### PtSn (NiAs type): elastic constant C33 as controlled by pressure

Target: an elastic constant C33 of 328.66 GPa ± 3.00 GPa for PtSn (NiAs type). The setting varied is pressure, and each run is a PET-OMAD-S calculation in UPET 0.3.1. The available settings are limited to 0, 2, 4 and 6 GPa.

The search begins at 0 GPa, which yields 276.12 GPa. An undershoot at the very first run, which used the outermost setting, leaves a single direction open. Moving one step in that direction, to 2 GPa, gives 292.28 GPa. Drawing a straight line through the last two results puts the target near 6.5 GPa. At 6 GPa, the nearest setting available, the value is 327.12 GPa. This is within the tolerance of the target, so the search ends here.